We search 13 crystals that contain boron for a formation energy of -0.58 eV/atom within 0.06 eV/atom, running PET-OMAD-S in UPET 0.3.1 for one candidate after another. Earlier calculations give the following values of volume per atom for the candidates.

```
candidate         volume per atom (Å³)
AlIn2BSb4 (Cm)                  28.373
TiTa2B6 (R-3m)                   8.801
Ta2VB6 (R-3m)                    8.637
GaB2SbAs2 (P3m1)                17.950
InB2SbN2 (Cm)                   20.758
Al3B3AsN5 (Amm2)                11.393
Al2Ga3BP6 (Cm)                  18.513
BN (zinc blende)                 5.854
In2BSb2P (P3m1)                 25.486
Al5BN6 (P3m1)                    9.750
TiBeB (P-6m2)                    9.570
Y3In2BN6 (P4mm)                 12.954
CsBC7 (Amm2)                    14.555
```

Earlier results for crystals that contain boron show that those with a larger volume per atom mostly have a higher formation energy. This guides the choice of the next candidate.

We start with AlIn2BSb4. Its formation energy comes out as 0.17 eV/atom. That is too high, so a crystal with a smaller volume per atom comes next: GaB2SbAs2, with a volume per atom of 17.950 Å³. It gives 0.15 eV/atom. Too high. The next candidate, Ta2VB6, has a smaller volume per atom of 8.637 Å³ and gives -0.73 eV/atom. Joining the last two results by a straight line gives a volume per atom of about 10.224 Å³. Al5BN6, with 9.750 Å³, is nearest among those left and yields -1.30 eV/atom. Al5BN6 goes against the rule of thumb: its result is further from the target, so other factors besides the volume per atom matter. Since the value is too low, we choose CsBC7, whose volume per atom is larger at 14.555 Å³. The result is -0.12 eV/atom. A straight line through the two latest results suggests a volume per atom of about 12.682 Å³. The next run is for Y3In2BN6, at 12.954 Å³, and gives -0.62 eV/atom. It is the crystal that was looked for, found after six runs.